Finding the share of Ca replaced by Zr that gives CaAl2 (cubic Laves) the wanted distance to the site's neighbours

Let's find which share of Ca replaced by Zr brings the distance to the site's neighbours of CaAl2 (cubic Laves) to 3.2276 Å, within 0.0050 Å. The calculations use PBEsol in Quantum ESPRESSO 7.5. We can only run the calculation at a fixed set of settings, namely 0, 6.25, 12.5 and 25 %.

Our first setting is 0 %, and it gives 3.3247 Å.

So the opening run was at the edge of the range, and it gave too high a value. There is no room to go further out, which means every remaining candidate is on one side. We take 12.5 % next and get 3.2427 Å.

We're closer but still short of the target, so we go on to 25 %. That gives 3.2247 Å.

This result is within the tolerance, which ends the search.